We search 10 crystals of three elements for a minimum direct gap of 5.81 eV, within 0.10 eV. The calculations use r2SCAN+D4 in VASP 6.6.1. One candidate is done at a time.

The table lists the volume per atom of each candidate. The values come from earlier calculations.

\begin{tabular}{lrr}
\hline
candidate & structure & volume per atom (Å³) \\
\hline
Ga2SeS & P6\_3mc & 23.1 \\
ZnCdSe2 & R3m & 25.4 \\
MgB2H8 & P4\_2nm & 8.3 \\
AlInP2 & P3m1 & 22.8 \\
InHO2 & Pmn2\_1 & 10.0 \\
MgSiSb2 & Pna2\_1 & 30.0 \\
MgHgTe2 & P3m1 & 34.2 \\
MgZn3S4 & P3m1 & 20.1 \\
Ca2PI & R-3m & 29.5 \\
Al7GaN8 & Pmm2 & 10.5 \\
\hline
\end{tabular}

Earlier results for crystals of three elements show a trend. Those with a larger volume per atom mostly have a smaller minimum direct gap. This guides the choice. Start with MgSiSb2. Result: 1.27 eV. Since the result is too low, the next candidate has a smaller volume per atom. This is MgB2H8, with 8.3 Å³. Its result: 5.79 eV. This crystal matches the target 5.81 eV. The search stops after two runs.